I am looking for a crystal among 12 crystals that contain molybdenum whose formation energy is -0.629 eV/atom, give or take 0.030 eV/atom. Each candidate is calculated separately with r2SCAN+D3(BJ) in VASP. Earlier calculations give the volume per atom for each candidate, as follows.

\begin{tabular}{lrr}
\hline
candidate & structure & volume per atom (Å³) \\
\hline
Mo4TeSe4S3 & Cm & 20.09 \\
Nb2WMoSe4S4 & Pm & 19.98 \\
WMo3Te7Se & Pm & 25.19 \\
TiMoTe4 & Pmn2\_1 & 25.55 \\
Ta2WMoS8 & Pmm2 & 18.69 \\
TaWMo2S8 & Cm & 18.11 \\
MoTeS & R3m & 21.06 \\
HfMo3S8 & P-6m2 & 18.80 \\
WMoSe4 & Pmma & 20.51 \\
Mo2Te3Se & Pm & 24.54 \\
WMoTe4 & Pmn2\_1 & 25.95 \\
MoSeS & C2/m & 19.24 \\
\hline
\end{tabular}

My choice follows a trend from earlier results for crystals that contain molybdenum: a larger volume per atom mostly means a higher formation energy. The first candidate is WMoSe4, with a formation energy of -0.685 eV/atom. That is too low, so the next candidate should have a larger volume per atom. I chose MoTeS, whose volume per atom is 21.06 Å³. It gives -0.626 eV/atom. This crystal meets the criterion, so I stopped after two runs.